### A crystal with a chosen lattice parameter a from among crystals with the Heusler structure

This search covers 11 crystals with the Heusler structure and targets a lattice parameter a of 6.33 Å within 0.02 Å. The lattice parameter a is calculated for each candidate in turn, with LDA in GPAW 26.7.0. The mean atomic mass is already known for each candidate and is listed below.

| candidate | mean atomic mass (u) |
|---|---|
| ScAlAu2 | 116.5 |
| YAlAg2 | 82.9 |
| ScAlAg2 | 71.9 |
| Ti2CuMo | 63.8 |
| ScAlCu2 | 49.8 |
| MgZnCu2 | 54.2 |
| Li2AgSb | 60.9 |
| HfNi2Sn | 103.6 |
| CuAg2Sn | 99.5 |
| Ti2MnCr | 50.7 |
| BeGaCo2 | 49.2 |

In earlier results for crystals with the Heusler structure, candidates with a higher mean atomic mass were mostly those with a larger lattice parameter a. This informs which one we try next. The first result, for BeGaCo2, is 5.41 Å. The result is below the target. Next is ScAlAu2, with a higher mean atomic mass of 116.5 u, giving 6.46 Å. Fitting a straight line to the last two results gives a mean atomic mass near 108.2 u. Running HfNi2Sn, at 103.6 u, yields 6.13 Å. After three runs, the search ends without a match. The results so far, together with the rule guiding the search, place the wanted mean atomic mass between 103.6 u and 116.5 u, but none of the untried candidates falls in that range. The closest result was that of ScAlAu2, at 6.46 Å.